Search among 11 crystals that contain aluminium for one with a band gap of 2.872 eV, with a tolerance of 0.200 eV. The band gap of each candidate is calculated in turn, with LDA in PySCF 2.15.1. No relaxation was part of these runs. The structures had already been relaxed with PBE. Known mean atomic mass for all candidates:

| candidate | mean atomic mass (u) |
|---|---|
| AlBN2 (P3m1) | 16.5 |
| AlP (zinc blende) | 29.0 |
| AlGaPN (Pmm2) | 35.4 |
| AlGa5P6 (P3m1) | 46.8 |
| Al2InN3 (Cmc2_1) | 35.1 |
| YAlO3 (R-3c) | 32.8 |
| AlGa2As3 (P3m1) | 65.2 |
| ScAlN2 (P3m1) | 25.0 |
| AlInSbP (Pmm2) | 73.6 |
| AlInAsP (Pmm2) | 61.9 |
| HfAl2SnO6 (P4/mmm) | 44.7 |

Within crystals that contain aluminium, earlier results mostly pair a higher mean atomic mass with a smaller band gap. The selection follows this.

1. For AlGaPN, the first candidate, the calculated band gap is 0.000 eV.
2. With the value too low, AlBN2 comes next for its lower mean atomic mass of 16.5 u, and it gives 3.938 eV.
3. A linear estimate from the last two results places the target near a mean atomic mass of 21.6 u. The closest remaining candidate is ScAlN2 (25.0 u), which gives 2.786 eV.

That matches the target within tolerance, and the search ends with this crystal.